## Finding the share of Si replaced by Ga at which PdSi (Pnma) reached a chosen lattice parameter a

The question was at which share of Si replaced by Ga PdSi (Pnma) would have a lattice parameter a of 5.6330 Å, to within 0.0020 Å. Calculations with PET-MAD-S 1.6 in UPET were used to answer it. Runs were possible only at the settings 0, 6.25, 12.5 and 25 %, so the calculations were limited to these values.

At 25 %, the first calculation gave 5.6749 Å. The value from the first run was too high, and that run had been made at one end of the range of settings. This left only settings on one side, and of these 6.25 % was run next, giving 5.6322 Å.

The result was within the tolerance, and the search ended here after two runs. From an interpolation between the runs, exactly 5.6330 Å would be reached at about 6.60 %.